### The electron affinity across films that contain selenium and the search for a chosen value

The aim is to identify, among 8 films that contain selenium, one with an electron affinity of 3.345 eV within 0.040 eV, and to this end the candidates are calculated one at a time with vdW-DF-C09 in SIESTA 5.4.2. The geometries were not relaxed anew here, but taken from an earlier relaxation with PBEsol.

The band gap of each candidate, known from earlier calculations, is listed in the following table.

```
candidate	crystal structure	film	band gap (eV)
MgZn4Se4S(11-20)	R3m	4.0 Å	2.87
MgPbSeC(11-20)	R3m	3.9 Å	0.63
Cd5Te2SeS2(11-20)	R3m	4.3 Å	2.26
SnPb3Te2Se2(100)	C2/m	14.4 Å	0.38
CdPbSeS(11-20)	R3m	6.1 Å	2.08
Pb5Te2Se2S(11-20)	R3m	6.6 Å	0.55
Mg2Si2SeO5(100)	–	12 Å, Se at the surface	0.83
RbLiSe(100)	P4/nmm	6.8 Å	1.90
```

Among films that contain selenium, a larger band gap has mostly gone together with a smaller electron affinity in earlier results, which provides a guide for the search.

1. The first crystal calculated is MgZn4Se4S(11-20), which gives 3.178 eV.
2. With the value too low, the next choice is Cd5Te2SeS2(11-20), which has a smaller band gap of 2.26 eV and gives 3.360 eV.

With this result, the crystal in question is identified as the one that was sought, after two runs in total.